### Search among crystals of three elements for a chosen maximum zone-centre phonon frequency without LO shift

Which of 9 crystals of three elements has a maximum zone-centre phonon frequency without LO shift of 214 cm⁻¹, within 10 cm⁻¹? The maximum zone-centre phonon frequency without LO shift is calculated for one candidate at a time with PBEsol in Quantum ESPRESSO. Earlier calculations provide these values of the bulk modulus:

| candidate | structure | bulk modulus (GPa) |
|---|---|---|
| Zn3Te2Se | I-4m2 | 55.12 |
| AlInAs2 | R3m | 63.25 |
| ZrTiN2 | P4/mmm | 276.96 |
| HfTaC2 | P4/mmm | 299.75 |
| NbAlIr2 | P4/mmm | 267.24 |
| ScInN2 | P4/nmm | 194.61 |
| Mg3ZnO4 | C2/m | 164.22 |
| TaVN2 | P-6m2 | 350.51 |
| GaAlAs2 | P3m1 | 71.41 |

For crystals of three elements, the bulk modulus and the maximum zone-centre phonon frequency without LO shift mostly rise together. Earlier results show this. The choice of the next candidate follows it. The first run is for ZrTiN2. Its maximum zone-centre phonon frequency without LO shift is 581 cm⁻¹. Above the target. The search turns to Zn3Te2Se, whose bulk modulus is 55.12 GPa, a lower value. Its result is 207 cm⁻¹. The search ends with this crystal, after two runs. Its result is within the tolerance.